## Matching a required mean nearest-neighbour distance within crystals of four elements

We search 10 crystals of four elements for a mean nearest-neighbour distance of 2.89 Å within 0.03 Å, running LDA in VASP on one candidate after another. Each candidate's mean atomic mass is already known and appears below.

```
candidate  structure  mean atomic mass (u)
ScGaCu2O4      P-3m1                    38
Ba2ScNbO6      Fm-3m                    51
ZrTiGe2O6       P4mm                    38
NaNbBi2O6       P4mm                    63
FeCoNi2B4       Pmm2                    34
Sr2HfRuO6     P4/mcc                    55
BaCuTeF       P4/nmm                    87
Cs2NaScF6      Fm-3m                    45
ZrNbCN        P4/mmm                    53
ScGeBiTe4      I-4m2                   120
```

Among crystals of four elements, those with a higher mean atomic mass mostly have a larger mean nearest-neighbour distance, according to earlier results. We use this to choose the next candidate. The first calculation, for NaNbBi2O6, returns a mean nearest-neighbour distance of 2.14 Å. To raise the value, we pick a crystal with a higher mean atomic mass, ScGeBiTe4 at 120 u. It gives 2.89 Å. ScGeBiTe4 meets the target with 2.89 Å, after two runs.